Which share of Ag replaced by Cu gives AgBr (rock salt) the lattice parameter a we want?

At which share of Ag replaced by Cu does the lattice parameter a of AgBr (rock salt) reach 5.7782 Å, to within 0.0200 Å? Calculations with r2SCAN in VASP can answer that. The search is confined to 0, 25, 50, 75 and 100 %, as these are the only settings at which runs can be made.

Starting at 100 %, the calculation gives 5.3502 Å. With the first run at a limit of the range and its value too low, the remaining candidates all lie on one side. Trying 50 % next gives 5.5983 Å.

The last two points, joined by a straight line, suggest about 14 %. Taking the nearest setting, 25 %, the result is 5.6962 Å. By a linear estimate from the last two runs, the target lies near 4 %. The run at 0 %, the nearest setting available, gives 5.7840 Å. Close enough: the search is complete.